Adjustment of volume per atom to reach the required pressure of Mg (Pm-3m)

For Mg (Pm-3m), the volume per atom was sought at which the pressure equalled -0.9 GPa to within 0.3 GPa. All runs used RPBE in VASP 6.6.1. Runs were restricted to 26.214, 27.355, 28.494, 28.496 and 30.774 Å³.

The search started at 28.494 Å³, which gave 0.0 GPa. The last result was too high. The next setting, 30.774 Å³, was chosen on the side indicated by the fact that a smaller volume means a higher pressure. It gave -1.5 GPa. The target lay between the results at 28.494 Å³ and 30.774 Å³, so 28.496 Å³ was run next. It gave -0.1 GPa. The search ended without a match. 28.496 Å³ and 30.774 Å³ were adjacent settings whose results bracketed -0.9 GPa, yet both fell outside the tolerance. 30.774 Å³ came closest at -1.5 GPa, and a straight line between the two results reached the target at roughly 29.798 Å³.